### Screening magnesium-doped crystals that contain sulfur by substitution energy

This entry searches 12 magnesium-doped crystals that contain sulfur for one whose substitution energy is −0.971 eV to within 0.090 eV. Candidates are calculated one after another with PET-OMat-S, using UPET.

For each candidate the distance to the site's neighbours is already known from earlier calculations, and these values are collected in the following table.

```
candidate,crystal structure,defect,mean distance to neighbours (Å)
InBi2SbTe4S2,–,"Mg-doped, sheet, cell of 20 atoms",2.93
ZnCd3Se2S2,P3m1,"Mg-doped, cell of 32 atoms",2.58
Al2Hg3S6,R3,"Mg-doped, cell of 33 atoms",2.50
ZnCd2S3,P3m1,"Mg-doped, cell of 24 atoms",2.46
CuAgS,Pnma,"Mg-doped, cell of 24 atoms",2.42
CdS,zinc blende,"Mg-doped, cell of 32 atoms",2.48
Zn3Cd2S5,R3m,"Mg-doped, cell of 30 atoms",2.48
K2SnAs2S6,P-3,"Mg-doped, cell of 33 atoms",2.48
NaNbS2,P6_3/mmc,"Mg-doped, cell of 32 atoms",2.69
NaYS2,R-3m,"Mg-doped, cell of 28 atoms",2.72
Na2Cd3S4,P-43m,"Mg-doped, cell of 36 atoms",2.52
Co2NiS4,I4_1/amd,"Mg-doped, cell of 28 atoms",2.48
```

For magnesium-doped crystals that contain sulfur, earlier calculations indicate that where the distance to the site's neighbours is larger, the substitution energy is mostly higher as well. This trend steers the search. First to be calculated is Mg-doped Na2Cd3S4, which comes out at −0.261 eV. That is too high, so a crystal with a smaller distance to the site's neighbours is chosen next: Mg-doped CuAgS, whose distance to the site's neighbours is 2.42 Å. It gives −1.016 eV. With this the result falls inside the tolerance, which identifies the crystal that was looked for.